### Selecting from films that contain antimony by ionisation energy

This search covers 12 films that contain antimony and targets an ionisation energy of 5.241 eV within 0.030 eV. The ionisation energy is calculated for each candidate in turn, with HSE06+D3(BJ) in VASP. The crystal structures were relaxed beforehand with PBEsol.

Earlier calculations give the band gap of each candidate, listed below.

```
candidate             crystal structure                    film  band gap (eV)
AlGaSbP(11-20)                     P3m1                   4.1 Å            2.3
Al2Ga3Sb5(100)                     Imm2                   8.7 Å            1.2
KCdSb(100)                       P4/nmm                  11.9 Å            0.8
GaInSb2(11-20)                      R3m                   4.5 Å            1.7
InSb(10-10)                    wurtzite                  12.0 Å            1.2
GaInSbP(11-20)                     P3m1                   8.4 Å            1.7
Al4GaSb5(100)                      Imm2                   8.7 Å            1.3
Zn2Si2BiSb2As(11-20)                  –  8 Å, Bi at the surface            0.6
In2B2SbP3(11-20)                      –  7 Å, Sb at the surface            1.0
AlB2Sb2As(11-20)                   P3m1                   3.8 Å            1.8
AlGa2InSb4(11-20)                  P3m1                   8.8 Å            1.5
Al2In3SbAs4(010)                     Cm                   6.4 Å            0.9
```

Earlier results for films that contain antimony show that those with a larger band gap mostly have a higher ionisation energy, which guides our choice among them.

The first result, for Al2Ga3Sb5(100), is 5.057 eV.

The value is too low, and Al4GaSb5(100), having a larger band gap of 1.3 eV, is therefore examined. It gives 5.222 eV.

With this result the crystal meets the target of 5.241 eV, and we stop after two runs.